Screening crystals that contain zirconium for a target formation energy

The task is to find, among 11 crystals that contain zirconium, a crystal whose formation energy is −1.445 eV/atom within 0.060 eV/atom. We use PET-OMAD-S in UPET and calculate one candidate after the other.

We start from the mean nearest-neighbour distance of each candidate, which earlier calculations provide. The values are collected below.

\begin{tabular}{lr}
\hline
candidate & mean nearest-neighbour distance (Å) \\
\hline
ZrNb3Si4 (Pmm2) & 2.63 \\
ZrTiN2 (P4/mmm) & 2.20 \\
Zr2HfTiN4 (P2/m) & 2.20 \\
ZrPbSbN (P3m1) & 2.42 \\
ZrTi2TaSi4 (Cmmm) & 2.62 \\
Zr2Hf5C7 (C2/m) & 2.31 \\
Zr3Hf5C2N6 (Pm) & 2.25 \\
ZrHfSiN3 (I4mm) & 2.03 \\
ZrTiWSi6 (P2) & 2.55 \\
ZrHfTiN3 (P-6m2) & 2.20 \\
CaMg14Zr (P-6m2) & 3.13 \\
\hline
\end{tabular}

We pick candidates with one trend in mind. In earlier results for crystals that contain zirconium, a larger mean nearest-neighbour distance mostly came with a higher formation energy. The first candidate is ZrNb3Si4, and its formation energy comes out as −0.468 eV/atom. The value is too high, so we choose ZrTiN2, which has a smaller mean nearest-neighbour distance of 2.20 Å. The calculation gives −1.893 eV/atom. A linear estimate gives a mean nearest-neighbour distance of about 2.34 Å for the target. The nearest remaining candidate is Zr2Hf5C7 (2.31 Å), which gives −0.987 eV/atom. Fitting a straight line through the last two results, the target lies near a mean nearest-neighbour distance of 2.25 Å. So we try Zr3Hf5C2N6, with a mean nearest-neighbour distance of 2.25 Å, and obtain −1.746 eV/atom. This is where the search stops without a match. Going by the results so far and the rule we used to pick candidates, the crystal we want should have a mean nearest-neighbour distance between 2.25 Å and 2.31 Å. None of the untried candidates falls in that window. The closest we got was Zr3Hf5C2N6, with −1.746 eV/atom.